### The band gap across crystals of space group C2 and the search for a target value

We ask which of 15 crystals of space group C2 has a band gap of 1.1 eV, within 0.2 eV, and calculate the band gap one candidate at a time with PW91 in GPAW 26.7.0. We take the crystal structures as relaxed with PBE and do not relax them again. We start from the mean atomic mass, which the table gives for each candidate.

| candidate | mean atomic mass (u) |
|---|---|
| Al3BiAs2O12 | 35.1 |
| ZnAl2P2I2 | 62.2 |
| Si2GeO6 | 25.0 |
| TiSiO4 | 23.3 |
| Zr3Hf5Si8 | 86.9 |
| Si2SnS6 | 40.8 |
| Sb2AsPO10 | 36.4 |
| HfTiSi3Ge | 63.9 |
| Al3As2PO12 | 25.2 |
| NaLiTaNbO6 | 40.0 |
| ScGaN2 | 35.7 |
| Si2SnSe6 | 72.1 |
| Li2HfMoO6 | 38.4 |
| Li2TaNbO6 | 38.4 |
| Au2BiAsO8 | 67.2 |

Earlier work on crystals of space group C2 shows the band gap mostly falling as the mean atomic mass rises, so candidates with a higher mean atomic mass are expected to have a smaller band gap.

We begin with Si2GeO6, which gives 4.6 eV. The result exceeds the target. We therefore pick Au2BiAsO8, whose mean atomic mass is higher at 67.2 u, and obtain 1.1 eV. This crystal is the one the search looks for, so it ends here.